At which biaxial strain in the (0001) plane does the density of states near the Fermi level of Co2Cu3 (R-3m) come to 0.908 states/eV per atom, within 0.006 states/eV per atom? This was determined from PBEsol calculations in Quantum ESPRESSO. Only the settings -3, -1.5, 0, +1.5 and +3 % are accessible in the present set of runs.

A first calculation at 0 % results in 0.864 states/eV per atom.

Being too low, the result alone does not indicate the way to go, so we tried −1.5 % next and obtained 0.837 states/eV per atom.

Linear estimation from the last two results places the target near +2.4 %, so we ran +3 %, which yields 0.920 states/eV per atom.

Bracketed between 0 % and +3 %, the target was approached with a run at +1.5 %, which gives 0.891 states/eV per atom.

Between the adjacent settings +1.5 % and +3 % the result passes through the target of 0.908 states/eV per atom, yet neither falls within the tolerance. +3 % gives the nearest value, 0.920 states/eV per atom. Interpolating linearly, the target would be met at about +2.4 %.